### Search among crystals that contain oxygen for a given band gap

Among 13 crystals that contain oxygen, one with a band gap of 3.934 eV, within 0.200 eV, is to be found. Candidates are calculated one at a time with PBEsol in the unnamed plane-wave code.

Values of formation energy from earlier calculations are given for each candidate in the table below.

| candidate | formation energy (eV/atom) |
|---|---|
| HfSnO4 (P-42_1m) | -2.59 |
| Y2Si2O7 (P2_1/m) | -3.30 |
| Mg3Zn2CuO6 (P3m1) | -1.87 |
| Cu2PdO4 (I4_1/a) | -0.49 |
| La2ZrPbO6 (R-3) | -2.93 |
| SiGeO4 (P-6m2) | -2.18 |
| LaYGa2O6 (P4/mmm) | -2.63 |
| NbAlO4 (P-1) | -2.78 |
| W2SO5 (P4mm) | -1.81 |
| Sr2Nb2O7 (C2/m) | -2.94 |
| ZrTiPb2O6 (Fm-3m) | -2.43 |
| Sr3Ru2SnO9 (P4/mmm) | -1.98 |
| BaCaInRuO6 (F-43m) | -1.92 |

The choice was guided by earlier results for crystals that contain oxygen: where the formation energy is higher, the band gap is mostly smaller. The search starts with ZrTiPb2O6, for which a band gap of 2.332 eV is obtained. Too low. Next comes Sr2Nb2O7, whose formation energy is lower (-2.94 eV/atom). Result: 4.021 eV. This crystal is the one sought, and the search ends.